Which of 12 films that contain copper has an electron affinity of 1.8 eV, within 0.1 eV? Candidates are calculated one by one with HSE06 in VASP. Geometries were taken from PBEsol relaxations done before these calculations. The band gap of every candidate is known from earlier calculations and listed below.

\begin{tabular}{lrrr}
\hline
candidate & crystal structure & film & band gap (eV) \\
\hline
La2YCu3O6(110) & C2/m & 3.6 Å & 3.173 \\
CuAgS(100) & Cmcm & 7.8 Å & 2.517 \\
YCuO2(11-20) & R-3m & 7.0 Å & 3.294 \\
TlCuSe2(110) & I-42d & 8.3 Å & 0.760 \\
In2CuPS2(100) & I-4m2 & 8.0 Å & 0.839 \\
Ga2Cu2Te3S(110) & – & 8 Å, S at the surface & 1.807 \\
AlCuTe2(11-20) & P3m1 & 8.5 Å & 1.605 \\
AlGaCu2O4(11-20) & P-3m1 & 7.3 Å & 2.373 \\
GaCuTe2(110) & I-42d & 4.2 Å & 2.038 \\
AlInCu2O4(11-20) & P-3m1 & 7.7 Å & 1.541 \\
Cu2GeS3(010) & Cc & 16.7 Å & 1.406 \\
InCuTe2(110) & I-42d & 8.7 Å & 1.541 \\
\hline
\end{tabular}

For films that contain copper, a larger band gap has mostly come with a smaller electron affinity in earlier results, and the choice uses this. To begin, TlCuSe2(110) was calculated. It gives 4.6 eV. Too high. A crystal with a larger band gap comes next: YCuO2(11-20), at 3.294 eV. It gives 1.5 eV. Joining the last two results by a straight line points to a band gap of roughly 3.049 eV. La2YCu3O6(110) lies nearest with 3.173 eV and yields 1.8 eV. The search ends here, after three runs. This crystal is the one sought.